**Pressure as a handle on the Fermi velocity of HgPbTe2 (R-3m)**

Let's find, for HgPbTe2 (R-3m), the pressure at which the Fermi velocity is 6.439 ×10⁵ m/s, allowing 0.040 ×10⁵ m/s either way. The calculations are done with vdW-DF-cx in SIESTA. Here the choice is fixed in advance: a run is possible at 0, 1, 2 and 3 GPa and at no other setting.

We start at 0 GPa and get 6.052 ×10⁵ m/s. Look at where we started: an end of the range, and the value was already too low. Only one direction is left, so we go to 2 GPa, which gives 6.520 ×10⁵ m/s.

Somewhere between 0 GPa and 2 GPa the target must be crossed, so we take 1 GPa and get 6.316 ×10⁵ m/s. That leaves us with no match. The neighbours 1 GPa and 2 GPa straddle 6.439 ×10⁵ m/s without either meeting the tolerance. Closest is 2 GPa, with 6.520 ×10⁵ m/s. If we just draw a straight line between their results, it reaches 6.439 ×10⁵ m/s around 1.6 GPa.